The goal is a volume per atom of 32.0 Å³ for Rb2LaAgCl6 (Fm-3m), with a tolerance of 0.1 Å³, and the setting we vary is the biaxial strain in the (110) plane. Each run is an r2SCAN calculation in VASP 6.6.1. The set of possible runs is limited to -1.5, -0.75, 0, +0.75 and +1.5 %.

The first run, at 0 %, gives 32.4 Å³. The value so far is too high. We know that stretching a crystal usually gives it more volume, so the next setting should lie on the side that corrects this. That points to -0.75 %, which gives 32.2 Å³. Using a straight line through the two latest runs, we'd expect the target at about -1.50 %. We run the nearest setting, -1.5 %, and get 32.0 Å³. At -1.5 %, with 32.0 Å³, we're within the tolerance, and we can stop after three runs.